**The band gap across crystals that contain indium and the search for a chosen value**

The question addressed here is which of 9 crystals that contain indium has a band gap of 1.26 eV, within 0.07 eV. The band gap is calculated with r2SCAN0 in the unnamed plane-wave code for one candidate at a time. The geometries were not relaxed anew here, but taken from an earlier relaxation with PBEsol.

For all candidates the mean atomic mass is known in advance, as the following table shows.

```
candidate       structure  mean atomic mass (u)
InAlN2                 Cm                 42.45
In2O3                R-3c                 55.53
InBN2                  Cm                 38.41
InAs          zinc blende                 94.87
Ga3In2As5             R3m                 81.34
Ga3In2N5              R3m                 50.88
GaInN2                 Cm                 53.14
Sc4Al2GaInN8         P2/m                 33.15
GaInN2               R-3m                 53.14
```

For crystals that contain indium, earlier results indicate that a higher mean atomic mass mostly comes with a smaller band gap. This relation is used to direct the search.

1. The first candidate is GaInN2 (Cm), and its band gap is calculated to be 2.48 eV.
2. Because the value exceeds the target, Ga3In2As5 is tried next, since its mean atomic mass of 81.34 u is higher. It returns 1.45 eV.
3. Since this is too high, a crystal with a higher mean atomic mass is taken next: InAs, with a mean atomic mass of 94.87 u, which gives 1.26 eV.

It follows that this is the crystal being looked for, found after three runs.